Among 15 crystals of space group Cm, one with an effective hole mass of 0.49 mₑ within 0.09 mₑ is sought. Candidates are calculated one after another using PBE in Quantum ESPRESSO 7.5.

The table below lists the band gap of each candidate, taken from earlier calculations.

| candidate | band gap (eV) |
|---|---|
| La2LuAlO6 | 3.236 |
| Ti2SnPb3O9 | 2.233 |
| Na2LiC3N3O3 | 4.540 |
| LuAlGaInO6 | 2.274 |
| YAlGaN3 | 2.431 |
| LiZrTiBiO6 | 3.056 |
| ZrHf2SiS8 | 1.146 |
| Al5GaN6 | 3.554 |
| AlGa5N6 | 2.083 |
| Ga8As7P | 0.309 |
| Zr2HfTiO8 | 2.893 |
| MgZnCd2O4 | 0.563 |
| Al8Sb3As5 | 0.657 |
| Al2GaIn2P5 | 1.440 |
| BaPbSO5 | 3.508 |

For crystals of space group Cm, previous results show a larger effective hole mass in most cases where the band gap is larger. This relation directs the search.

For the first candidate, La2LuAlO6, the calculation gives 2.00 mₑ.

The value lies above the target. The search therefore moves to Al2GaIn2P5, with a smaller band gap of 1.440 eV, and obtains 0.25 mₑ.

By a linear estimate, the target corresponds to a band gap of about 1.686 eV. AlGa5N6, whose band gap of 2.083 eV is nearest among the remaining candidates, yields 0.45 mₑ.

This crystal is therefore the one sought, and the search ends.